# Tuning the volume per atom of Sn4PbSe5 (I4/mmm) by biaxial strain in the (001) plane

Calculations with PET-MAD-S 1.6 in UPET were used to determine at which biaxial strain in the (001) plane the volume per atom of Sn4PbSe5 (I4/mmm) came to 28.74 Å³, within 0.10 Å³. Only the settings -1.2, 0, +1.2 and +2.4 % were available for the runs.

A first run was made at 0 % and gave 27.87 Å³. The result up to this point had been too low. As stretching a crystal usually gives it more volume, +2.4 % lay on the side that should correct this, and it gave 29.05 Å³.

The results at 0 % and +2.4 % bracketed the target, and a run at +1.2 %, between them, gave 28.47 Å³. No setting met the tolerance. The neighbouring settings +1.2 % and +2.4 % bracketed the target of 28.74 Å³, and the nearer result came from +1.2 %, at 28.47 Å³. Linear interpolation between them placed the target at about +1.8 %.